**Band gap among crystals of space group I-42m**

Task: pick out, from 10 crystals of space group I-42m, one with a band gap of 1.0 eV (within 0.1 eV). The band gap comes from PBEsol runs in the unnamed code, one crystal per run. Below is the volume per atom for each candidate. These values come from earlier calculations.

```
candidate   volume per atom (Å³)
Mg2AlAgS4                  21.61
HfZnCu2Se4                 22.35
TlAgHg2Te4                 34.30
Ag2HgSiTe4                 30.57
LaGa2BiO6                  11.56
GeSn3O8                    10.87
CaZr2PbO6                  13.41
HfZnCu2S4                  19.20
SrZr2PbO6                  13.81
BaZr2PbO6                  14.25
```

Earlier results for crystals of space group I-42m show a pattern. Those with a larger volume per atom mostly have a smaller band gap. This guides our choice.

Our first choice is TlAgHg2Te4. The calculation gives 0.0 eV.

The value falls short. We choose HfZnCu2Se4 next, since its volume per atom, 22.35 Å³, is smaller. It gives 0.9 eV.

This crystal meets the target of 1.0 eV. The search is complete.